Selecting a crystal with a target volume per atom from crystals that contain gallium

We searched 10 crystals that contain gallium for a crystal whose volume per atom equals 23.843 Å³ to within 0.400 Å³, calculating one candidate at a time with MACE-MPA-0 in MACE.

For all candidates, the mean atomic mass had been determined previously. The values are listed below.

| candidate | structure | mean atomic mass (u) |
|---|---|---|
| AlGa2In3As6 | Cm | 80.03 |
| YSc4GaN6 | P2/c | 35.21 |
| ZrGa2 | Cmmm | 76.89 |
| Zn2GaCuSe4 | R3m | 72.49 |
| MgGa2Sb2 | R-3m | 81.45 |
| Ga2Ag2SeS3 | P1 | 66.29 |
| GaInAs2 | P4/mmm | 83.60 |
| GaAlSb2 | F-43m | 85.06 |
| Ga4TeSeS2 | Fmm2 | 68.70 |
| BaCaGa4P4 | P-3m1 | 58.02 |

Candidates were selected using the trend found earlier for crystals that contain gallium: a higher mean atomic mass mostly came with a larger volume per atom.

1. The initial candidate, MgGa2Sb2, gave a volume per atom of 27.079 Å³.
2. The result was too high, so a crystal with a lower mean atomic mass was chosen next: Zn2GaCuSe4, with a mean atomic mass of 72.49 u. It gave 23.706 Å³.

This crystal was therefore the one sought, and the search ended.